Here we search for the biaxial strain in the (010) plane that brings the band gap of Mo2TeS3 (Imm2) to 0.15 eV, to within 0.02 eV. Each trial is a calculation with LDA in CP2K. It is important to know that the atomic positions and cell shapes came from an earlier relaxation with PBE+D3(BJ). Only 0, +0.75, +1.5 and +2.25 % are available as settings for the runs, and any answer must be chosen from among them.

At 0 %, the starting point of the search, the result is 0.51 eV. Since the first run sat at the edge of the available settings and its value was too high, all remaining candidates lie on one side. Of these, +1.5 % comes next, and it gives 0.28 eV. The last two runs define a straight line that crosses the target at around +2.35 %. At +2.25 %, the closest setting to that, the result is 0.15 eV. This is close enough to 0.15 eV to count as a match, so no further runs are needed. In total we made three runs.

It helps to see the runs side by side, so the table that follows collects them in the order we ran them.

```
strain (%)  band gap (eV)
0                    0.51
1.5                  0.28
2.25                 0.15
```